Calculations with RPBE in SIESTA are used to find the biaxial strain in the (001) plane at which GaAlSb2 (P-4m2) attains a band gap of 0.418 eV, to within 0.001 eV. Runs can be carried out at -3, -2, -1 and 0 %, and at no other setting.

A first calculation at −3 % yields 0.420 eV.

The value from the first run, made at the end of the available range, is too high. The search accordingly moves to the settings that remain on one side, beginning with −2 %, which gives 0.418 eV. The target of 0.418 eV is thereby met within the tolerance, and the search ends after two runs.